To identify which of 11 crystals that contain calcium had an effective electron mass of 0.500 mₑ within 0.020 mₑ, the candidates were calculated individually with PBE in VASP 6.6.1.

Previously calculated values of the minimum direct gap for the candidates were as follows.

```
candidate             structure  minimum direct gap (eV)
Sr7CaHf8O24               Pm-3m                    3.731
CaSc2ZrO6                   R32                    3.149
Ba2CaMoO6                 Fm-3m                    2.152
BaSrCaMgSn2O8              P3m1                    2.049
CaHfO3         cubic perovskite                    4.025
SrCaSn                     Pnma                    0.330
CaAlF5                     C2/c                    7.142
CaMgF4                   Cmc2_1                    6.729
K2Ca2BiAs                  P4mm                    0.990
BaCaYBiO6                 F-43m                    2.071
Ca2Ta2O7                  Fd-3m                    2.312
```

In earlier results for crystals that contain calcium, crystals whose minimum direct gap was larger mostly also had a larger effective electron mass. Candidates were chosen with this in mind. The first candidate was CaAlF5, whose effective electron mass came out as 0.570 mₑ. The value lay above the target, so the search moved to a smaller minimum direct gap. For CaMgF4, with 6.729 eV, the calculation gave 0.603 mₑ. Contrary to the rule of thumb, the calculation for CaMgF4 led away from the target. The minimum direct gap was therefore not a complete guide. To lower the result, a candidate with a smaller minimum direct gap was selected, namely CaHfO3 (4.025 eV). It gave 0.514 mₑ. This crystal matched the target of 0.500 mₑ, and the search ended after three runs.